To find the pressure at which CaY2CrO6 (R-3) has a density of 4.97 g/cm³ (within 0.02 g/cm³), calculations were run with LAK using VASP 6.6.1. The data set contains runs for 0, 4, 8 and 12 GPa, and for no other settings.

Starting at 0 GPa, the calculation gives 4.68 g/cm³. At this point the value is too low. The search continues on the side given by the fact that pressure raises the density, which leads to 4 GPa and a result of 4.83 g/cm³. From a straight line through the last two points, the target lies at about 7.7 GPa. The run at 8 GPa, which is closest to that, gives 4.98 g/cm³. This meets the target of 4.97 g/cm³ within the tolerance. The search took three runs in total.

The runs described above are summarised in the table below, in the order in which they were performed.

```
pressure (GPa)  density (g/cm³)
0                          4.68
4                          4.83
8                          4.98
```